**Selecting from crystals that contain nitrogen by minimum direct gap**

Using GPAW with HSE06@PBE, we screen 10 crystals that contain nitrogen one by one for a minimum direct gap of 4.43 eV within 0.10 eV. Before these calculations, each structure was relaxed with PBE. Already known for all candidates is the mean atomic mass, shown below.

```
candidate,mean atomic mass (u)
YAlInN3 (Imm2),45.45
AlGa2P2N (Imm2),40.40
GaAlN2 (Pm),31.18
YAl3N4 (C2/m),28.23
Al2GaN3 (Cm),27.62
HfSi5N8 (Pm),30.78
TaNb3N4 (Pmm2),64.46
Cs2Zn3TeN2 (P6/mmm),77.20
Ge3N4 (P31c),39.13
HfSi4GeN8 (Pm),33.97
```

Earlier results for crystals that contain nitrogen show that a higher mean atomic mass mostly goes with a smaller minimum direct gap, which guides the choice. The first candidate, Cs2Zn3TeN2, gives 0.96 eV. To raise the result, the next candidate has a lower mean atomic mass: Ge3N4 at 39.13 u, yielding 3.40 eV. Since the value lies below the target, we turn to Al2GaN3, whose mean atomic mass is lower at 27.62 u. It gives 4.47 eV. The search stops here: this is the crystal sought.